# Determination of the share of Ti replaced by Hf that sets the density of TiNiSi (half-Heusler)

The aim is to find the share of Ti replaced by Hf at which TiNiSi (half-Heusler) has a density of 6.5 g/cm³, within 0.2 g/cm³. The density is calculated with PBEsol in Quantum ESPRESSO 7.5. The settings at which a run can be performed are 0, 25, 50, 75 and 100 %, and no intermediate values are available.

At 50 %, the first calculation yields 7.4 g/cm³. This is above the target. One run does not show which direction lowers the value, so a second run is made at 75 %. It gives 8.4 g/cm³. A straight line through the last two runs reaches the target at about 27 %. The nearest available setting is 25 %, which gives 6.4 g/cm³. This is within the tolerance of the target, and the search stops after three runs.

All runs are collected in the following table in chronological order.

```
share replaced (%)  density (g/cm³)
50                              7.4
75                              8.4
25                              6.4
```